Finding the biaxial strain in the (110) plane that gives GeC (zinc blende) a chosen band gap

The task is to find the biaxial strain in the (110) plane at which GeC (zinc blende) has a band gap of 2.56 eV, within 0.02 eV. The calculations use GLLB-SC in GPAW. All calculations start from structures relaxed with PBEsol. Results can be obtained at -2.25, -1.5, -0.75 and 0 % only.

The search starts at 0 %. The result is 2.66 eV. The first run used an end setting. Its result is too high. So the remaining candidates all lie on one side. The run at -0.75 % comes next. It yields 2.55 eV. This meets the target of 2.56 eV. The search took two runs. Interpolation between the runs puts exactly 2.56 eV at about -0.682 %.